**Finding a crystal with a set maximum gap near the Fermi level among aluminium-doped crystals**

The task is to find which of 8 aluminium-doped crystals has a maximum gap near the Fermi level of 2.49 eV, within 0.08 eV. The maximum gap near the Fermi level is calculated for one candidate at a time, with PBEsol in GPAW.

Previous calculations provide the distance to the site's neighbours of all candidates. The table below lists them.

```
candidate  crystal structure                                                             defect  mean distance to neighbours (Å)
SrZn2P2                P-3m1                                         Al-doped, cell of 30 atoms                           2.4106
SnSiO4                  Cmmm  Al-doped, +1% biaxial strain in the (001) plane, cell of 24 atoms                           1.9473
CdP2                  I4_122                                         Al-doped, cell of 24 atoms                           2.4755
Si5Ge3                    Pm                                         Al-doped, cell of 32 atoms                           2.4480
GaAs                wurtzite                                         Al-doped, cell of 36 atoms                           2.4585
CdS                 wurtzite                                         Al-doped, cell of 36 atoms                           2.3033
SnC                 wurtzite                                         Al-doped, cell of 36 atoms                           2.0556
C                    diamond                                         Al-doped, cell of 54 atoms                           1.7853
```

For aluminium-doped crystals, earlier results link distance to the site's neighbours and maximum gap near the Fermi level. A higher value of one mostly comes with a lower value of the other. The choice of candidates follows this.

The first run is for Al-doped SnC. It gives 1.11 eV.

This is below the target. The next crystal is Al-doped C, whose distance to the site's neighbours of 1.7853 Å is smaller. It gives 3.09 eV.

The straight line through the last two results points to a distance to the site's neighbours of about 1.8672 Å. The next candidate is Al-doped SnSiO4, at 1.9473 Å. Its value is 2.50 eV.

The result matches the target of 2.49 eV within the tolerance. The search ends with this crystal.